**Selecting from crystals that contain silicon by formation energy**

Which of 11 crystals that contain silicon reaches a formation energy of -0.26 eV/atom, within 0.05 eV/atom? We answer this with PW91 in SIESTA, calculating one candidate at a time.

From earlier calculations, the volume per atom of every candidate is known:

| candidate | structure | volume per atom (Å³) |
|---|---|---|
| Si5Ge5Sn2 | Cm | 24.58 |
| SiGeSn2 | Pmm2 | 29.31 |
| Co4SiGe | P-6m2 | 11.16 |
| BaSrSi12 | Amm2 | 20.06 |
| Zr2Si3GeN8 | Pm | 12.86 |
| CoSi2 | I4/mmm | 12.21 |
| In2Si2O7 | C2/m | 12.44 |
| PdSi | CsCl type | 14.66 |
| SiC | wurtzite | 10.64 |
| HfNiSi | half-Heusler | 16.21 |
| PdSi | rock salt | 16.36 |

For crystals that contain silicon, earlier results link a larger volume per atom to a higher formation energy in most cases, and the choice of the next candidate follows this trend.

The first candidate is CoSi2, with a formation energy of -0.05 eV/atom. Too high, so we choose SiC, whose volume per atom is smaller at 10.64 Å³. Its result is -0.25 eV/atom. The result falls within the tolerance of the target, so this crystal is the one sought, found after two runs.